## Strain along [100] under uniaxial stress required for a target volume per atom in AuSn4 (Ccce)

The aim was a volume per atom of 25.619 Å³ for AuSn4 (Ccce), with a tolerance of 0.010 Å³, reached by varying the strain along [100] under uniaxial stress. All runs were done in VASP at the r2SCAN level. Runs were available for 0, +1.2, +2.4 and +3.6 %, and only for these.

The run at +3.6 % came first and yielded 25.815 Å³. The result up to this point was too high, and stretching a crystal usually gives it more volume. The search accordingly moved to +2.4 %, where the value was 25.688 Å³. A linear estimate from the last two runs put the target at about +1.7 %. The run was made at +1.2 %, the closest setting available, and gave 25.623 Å³. This was within the tolerance, and the search ended after three runs.

The following table records every run in the order it was made.

| strain (%) | volume per atom (Å³) |
|---|---|
| 3.6 | 25.815 |
| 2.4 | 25.688 |
| 1.2 | 25.623 |